Which of 14 point defects in crystals that contain nitrogen has a defect formation energy of 2.90 eV, within 0.40 eV? Candidates were calculated one at a time with PBEsol in VASP. Earlier calculations had already given the outward shift of the neighbours of every candidate. These values are listed below.

```
candidate  crystal structure                                               defect  mean outward shift of neighbours (Å)
Al8C3N4                 R-3m     Al-on-C antisite (6-fold site), cell of 45 atoms                                  0.25
Ta6C2N                  P312            C vacancy (site 1 of 2), cell of 26 atoms                                 -0.01
GaAl3N4               Pmn2_1           Al vacancy (site 2 of 3), cell of 31 atoms                                  0.41
Ta3Nb2CN4               P3m1                          C vacancy, cell of 39 atoms                                  0.03
Ti2CN                  P-3m1            C vacancy (site 2 of 2), cell of 47 atoms                                  0.07
HfTi4N5                 C2/m  N vacancy (next to 2 Hf and 4 Ti), cell of 29 atoms                                  0.07
GaInN2                   R3m                  Ga-on-In antisite, cell of 28 atoms                                 -0.16
Sc2InN3                 Immm                  Sc-on-In antisite, cell of 30 atoms                                 -0.06
ZrHf3C2N2                 Pm                         Zr vacancy, cell of 31 atoms                                  0.08
SiGeSnN4                  Pm           Ge vacancy (site 1 of 2), cell of 27 atoms                                  0.16
TaNbCN                   R3m                          N vacancy, cell of 27 atoms                                  0.00
CrMoN2                  P3m1            N vacancy (site 1 of 4), cell of 31 atoms                                  0.02
AlGaPN                  Pmm2                          P vacancy, cell of 31 atoms                                 -0.23
Sc5In2N7                C2/m                         In vacancy, cell of 27 atoms                                  0.10
```

Earlier results for point defects in crystals that contain nitrogen showed that those with a larger outward shift of the neighbours mostly had a higher defect formation energy. This guided the choice of candidates.

The Sc-on-In antisite in Sc2InN3 came first and gave a defect formation energy of -4.67 eV. Too low, so the search moved to a larger outward shift of the neighbours, choosing the Al-on-C antisite in Al8C3N4 at 0.25 Å. It gave 5.32 eV. A linear estimate from the last two results pointed to an outward shift of the neighbours of about 0.17 Å. The nearest remaining candidate was the Ge vacancy in SiGeSnN4 (0.16 Å), which gave 9.12 eV. With the Ge vacancy in SiGeSnN4, the result moved away from the target despite its outward shift of the neighbours. The rule of thumb did not hold here, and the search went on. Being too high, the result pointed to a smaller outward shift of the neighbours. The C vacancy in Ta6C2N (-0.01 Å) was calculated next and gave 2.56 eV. Its result matched 2.90 eV within the tolerance, which made it the crystal looked for.